# A screen of crystals that contain aluminium for a chosen elastic constant C33

This search looks among 12 crystals that contain aluminium for one whose elastic constant C33 equals 100.4 GPa, within 10.0 GPa. Candidates are calculated one after the other with MACE-MPA-0 in MACE. For each candidate, the volume per atom is already known from previous calculations and is listed below.

| candidate | volume per atom (Å³) |
|---|---|
| Al2CoRu (I4/mmm) | 12.66 |
| AlGa3Au4O8 (P-3m1) | 12.33 |
| AlCuRh (P3m1) | 13.64 |
| Al3NiCu (P3m1) | 14.21 |
| LiAlPb2O6 (P-31m) | 11.86 |
| Zn2Al7 (P-31m) | 16.29 |
| Al4Sn (I4/mmm) | 18.70 |
| CaTiAl2O6 (P4/mmm) | 9.79 |
| LiAl3 (I4/mmm) | 16.28 |
| Al6CoPt (P-6m2) | 14.95 |
| ScAlBi2O6 (P-6m2) | 14.00 |
| Mn2AlGaSn2 (P4mm) | 17.84 |

In earlier results for crystals that contain aluminium, the elastic constant C33 mostly falls as the volume per atom rises, so that a larger volume per atom goes with a lower elastic constant C33. The candidates are chosen accordingly. The search begins with ScAlBi2O6, which gives 205.4 GPa. To bring the value down, the next candidate should have a larger volume per atom. The choice is Zn2Al7, at 16.29 Å³, which gives 99.5 GPa. With this result inside the tolerance, the crystal is identified, and the workflow stops after two runs.